This search covers 8 crystals of three elements. We seek a band gap of 4.984 eV within 0.070 eV. Each candidate is calculated in turn with G0W0@PBE in VASP 6.6.1. The crystal structures were relaxed with r2SCAN beforehand. The mean atomic mass is known for every candidate. It is listed below.

| candidate | structure | mean atomic mass (u) |
|---|---|---|
| GaIn2P3 | Imm2 | 65.38 |
| ZrGeO4 | P2_1 | 37.98 |
| NaBiS2 | R-3m | 74.02 |
| AlSbAs2 | Pmn2_1 | 74.65 |
| MgBe3Te4 | P-43m | 70.22 |
| MgSnO3 | P4mm | 38.20 |
| HfSn3O8 | Cmmm | 55.22 |
| Ga2HgTe4 | I-42m | 121.49 |

Among crystals of three elements, those with a higher mean atomic mass mostly have a smaller band gap, according to earlier results. The search uses this trend.

First, AlSbAs2: the band gap is 1.245 eV.

Since the value is too low, we try MgSnO3. Its mean atomic mass of 38.20 u is lower. The result is 2.613 eV.

Below the target, the search moves to a lower mean atomic mass and takes ZrGeO4 (37.98 u). This gives 4.963 eV.

This crystal matches the target of 4.984 eV. No further candidates are needed.